**Picking a crystal by its maximum gap near the Fermi level from among tellurium-doped crystals**

I had 8 tellurium-doped crystals and wanted one with a maximum gap near the Fermi level of 1.1 eV, give or take 0.1 eV. Using PBE in CP2K, I calculated the maximum gap near the Fermi level for one candidate after another. Here is the distance to the site's neighbours of each candidate, as found in earlier calculations.

\begin{tabular}{lrrr}
\hline
candidate & crystal structure & defect & mean distance to neighbours (Å) \\
\hline
Al4SbAs3 & Pmm2 & Te-doped, cell of 32 atoms & 2.7577 \\
GaP & zinc blende & Te-doped, cell of 32 atoms & 2.6881 \\
AlGa2As3 & P3m1 & Te-doped, cell of 24 atoms & 2.7341 \\
Al2SbAs & P-4m2 & Te-doped, cell of 32 atoms & 2.7817 \\
MgH2SeO5 & C2/c & Te-doped, cell of 36 atoms & 1.8771 \\
PbS & rock salt & Te-doped, cell of 32 atoms & 3.1527 \\
WS2 & – & Te-doped, sheet, cell of 36 atoms & 2.7510 \\
AlP & wurtzite & Te-doped, cell of 36 atoms & 2.6813 \\
\hline
\end{tabular}

To pick the next candidate, I leaned on a pattern seen in earlier results for tellurium-doped crystals: where the distance to the site's neighbours is larger, the maximum gap near the Fermi level is mostly smaller. I began with Te-doped PbS and got 0.3 eV. Falling short of the target, I turned to a crystal with a smaller distance to the site's neighbours, Te-doped Al4SbAs3 at 2.7577 Å. It gives 1.1 eV. That meets the target of 1.1 eV, so this crystal is the one.